The task is to identify, among 10 crystals that contain boron, a crystal whose maximum zone-centre phonon frequency without LO shift equals 751.36 cm⁻¹ within 20.00 cm⁻¹. Calculations are performed with SevenNet-0 in SevenNet for one candidate at a time. Values of the mean nearest-neighbour distance from earlier calculations are available for all candidates and are listed below.

| candidate | structure | mean nearest-neighbour distance (Å) |
|---|---|---|
| ThVB4 | Cmmm | 2.0284 |
| BSbO4 | P3_121 | 1.5540 |
| Al2GaBBi4 | P3m1 | 2.6437 |
| CoB4 | Pnnm | 1.7650 |
| MnCoB | Cm | 2.0903 |
| Au6Si2B | P-62m | 2.5007 |
| B2PN | R3m | 1.6867 |
| Al2GaBAs3N | Amm2 | 2.0217 |
| Fe3NiB4 | Pmn2_1 | 1.9437 |
| ScB4N5 | R3m | 1.5794 |

Since earlier results for crystals that contain boron show a lower maximum zone-centre phonon frequency without LO shift mostly accompanying a larger mean nearest-neighbour distance, this relation serves as a guide in the search.

The search starts with CoB4, whose maximum zone-centre phonon frequency without LO shift is calculated to be 915.82 cm⁻¹. To bring the value down toward the target, a crystal with a larger mean nearest-neighbour distance is chosen next: Fe3NiB4, at 1.9437 Å, which gives 748.30 cm⁻¹. The crystal therefore matches the target within the tolerance and is the one the search was looking for.